Matching a required maximum atomic spin moment across crystals of space group F-43m

To determine which of 12 crystals of space group F-43m has a maximum atomic spin moment of 6.89 μB (tolerance 0.30 μB), successive PBE calculations were performed in the unnamed plane-wave code, one candidate at a time.

Earlier calculations provide the mean nearest-neighbour distance of each candidate. These are collected in the following table.

```
candidate,mean nearest-neighbour distance (Å)
CuSO4,1.56
TiNbCo4,2.49
GdMgHgPt,3.03
Mn2CoSi,2.43
Cr4AlCuTe8,2.66
LiMn4CuS8,2.30
GdCdHgPt,3.05
BaSrTiRuO6,2.15
Cr4AlCuS8,2.32
SrLiTiH6,1.97
FeCuIr4Se8,2.47
BaLiTiH6,2.01
```

For crystals of space group F-43m, previous calculations indicate that those with a larger mean nearest-neighbour distance mostly also have a larger maximum atomic spin moment, and the next candidate was chosen on this basis.

The first candidate, FeCuIr4Se8, gave a maximum atomic spin moment of 3.00 μB. With the result below the target, the search moved to GdCdHgPt, whose mean nearest-neighbour distance is larger at 3.05 Å, and obtained 6.97 μB. As the value lies within the tolerance, this is the crystal sought, found after two runs.